The question here is which pressure sets the lattice parameter a of Cu2PbAsP (P4mm) to 3.6984 Å, within 0.0080 Å, and we answer it with PBE calculations in VASP 6.6.1. Calculations are possible at 0, 2, 4, 6 and 8 GPa and at no intermediate or further settings.

At 6 GPa, the first run yields 3.6635 Å. The value so far is too low. Since pressure usually shortens the lattice parameters, the next run moves to 4 GPa, which gives 3.7012 Å. This lies within the tolerance of the target, so the search ends.